Among 12 crystals of space group R3m, one with a minimum direct gap of 1.6 eV (tolerance 0.1 eV) is sought. Each candidate is calculated in turn at the PBEsol+D3(BJ) level in GPAW. The calculations were performed on structures previously relaxed with r2SCAN. For all candidates the mean atomic mass is available in advance:

\begin{tabular}{lr}
\hline
candidate & mean atomic mass (u) \\
\hline
AlGaAsP & 50.7 \\
AgNO3 & 34.0 \\
RbS3Br & 52.3 \\
GaBAsP & 46.6 \\
RbBrO3 & 42.7 \\
Ag6SbPTe6 & 111.8 \\
Al2SbAs & 62.7 \\
RbSe3Br & 80.5 \\
Ga2O3 & 37.5 \\
MgZnO2 & 30.4 \\
Ga2AsP & 61.3 \\
CuCSN & 30.4 \\
\hline
\end{tabular}

The selection uses a trend from earlier results for crystals of space group R3m: where the mean atomic mass is higher, the minimum direct gap is mostly smaller.

The first candidate is Al2SbAs. Its minimum direct gap comes out as 0.4 eV.

The result falls short of the target. The next candidate has a lower mean atomic mass: MgZnO2 (30.4 u), which gives 1.6 eV.

This is the required crystal. The search is complete after two runs.